We're searching for the strain along [001] under uniaxial stress that gives NaLiCu2Se2 (P4mm) a volume per atom of 18.235 Å³, plus or minus 0.020 Å³, by running MACE-MPA-0 in MACE at several settings. We can only run the calculation at a fixed set of settings, namely -3, -1.5, 0 and +1.5 %.

Our first setting is 0 %, and it gives 18.393 Å³. The current value is too high. It is known that stretching a crystal usually gives it more volume. Following that, the next setting is -3 %, with a result of 18.091 Å³.

A straight line through the last two results hits the target at roughly -1.6 %. The nearest setting to that is -1.5 %, which gives 18.240 Å³. That is within the tolerance, so the search ends here, after three runs.